We searched for the number of layers that brought the band gap of MoSeS (R3m) to 0.35 eV, within 0.08 eV, using PBE+D3(BJ) calculations performed with GPAW 26.7.0. The grid of settings comprised 1, 2, 3 and 4 layers only.

At 1 layer, the initial calculation yielded 1.66 eV. The starting run was made at the end of the available range, and its value was too high. Only settings on one side were left, and 2 layers was tried next. It gave 0.87 eV. The target had not yet been reached, although the last step went the right way, so the next run was made at 4 layers, with the result 0.00 eV. The target lay between the results at 2 layers and 4 layers, so the next run was made at 3 layers, between them. It gave 0.33 eV. With this result inside the tolerance, the search ended.